The aim here is to find the share of Cu replaced by Ni at which Cu3Sn (Pmmn) attains a density of states near the Fermi level of 0.49 states/eV per atom, to within 0.03 states/eV per atom. The answer comes from calculations with PBEsol, run in VASP 6.6.1. Within this study, a crystal can be computed at 0, 16.7, 50 and 100 % only.

An initial run is made at 100 %, and it gives 0.87 states/eV per atom.
With the extreme setting of the first run giving too high a result, every remaining candidate lay on a single side of it. Of these, 50 % was tried next, and the calculation returned 0.51 states/eV per atom.
With this result inside the tolerance, the search is complete after two runs.